Which of 10 crystals that contain copper has a density of 5.890 g/cm³, within 0.300 g/cm³? The density is calculated with optB88-vdW in VASP 6.6.1, one candidate at a time. The table below lists each candidate with its mean atomic mass, which is known in advance.

| candidate | mean atomic mass (u) |
|---|---|
| NiCu2Sb (Heusler) | 77 |
| Al3NiCu2 (P4/mmm) | 44 |
| CuI (P4/nmm) | 95 |
| AlGaCu2O4 (P-3m1) | 36 |
| Cu3SiTe (Pmmm) | 69 |
| Hf3Cu (Cu3Au type) | 150 |
| Al2CuPt (P3m1) | 78 |
| In2CuIr (P4/mmm) | 121 |
| Al2CuAgTe4 (I-42m) | 92 |
| NiCu2Pt (R3m) | 95 |

Earlier data on crystals that contain copper show a tendency that helps here. Those with a higher mean atomic mass mostly also have a higher density, and the next candidate is chosen accordingly. We begin with Cu3SiTe. Its density comes out as 6.307 g/cm³. Since the result lies above the target, we turn to a crystal with a lower mean atomic mass. This is Al3NiCu2, at 44 u, and it gives 5.744 g/cm³. That is within the tolerance of the target, and this crystal is the one we wanted.